### Data on crystals that contain iodine: selection by Debye temperature

Among 10 crystals that contain iodine, a crystal with a Debye temperature of 258.40 K, within 7.00 K, is sought. Calculations with PBEsol in the unnamed code are carried out for one candidate after another. The following table lists the candidates together with their volume per atom, taken from earlier calculations.

```
candidate     structure  volume per atom (Å³)
FePI             Pmn2_1                  17.4
K2Na2I2O         I4/mmm                  30.2
In2IBr             C2/m                  32.6
Cs2SnI6           Fm-3m                  42.8
Cs2HfI6           Fm-3m                  42.5
LaSc2S4I         P4/mmm                  29.7
KAg2I3             Cmcm                  36.0
CsKAg4IBrCl4         Pm                  30.2
Ta2I               C2/m                  20.4
Th2PIO2            P4mm                  21.0
```

For crystals that contain iodine, earlier results indicate that the Debye temperature mostly falls as the volume per atom rises. Candidates were therefore chosen on this basis.

For the first candidate, K2Na2I2O, a value of 171.52 K is found. The last value lies below the target. Moving to a smaller volume per atom, Th2PIO2 (21.0 Å³) is calculated, and 264.80 K is obtained. The target 258.40 K is thereby met, so this crystal was taken as the one looked for.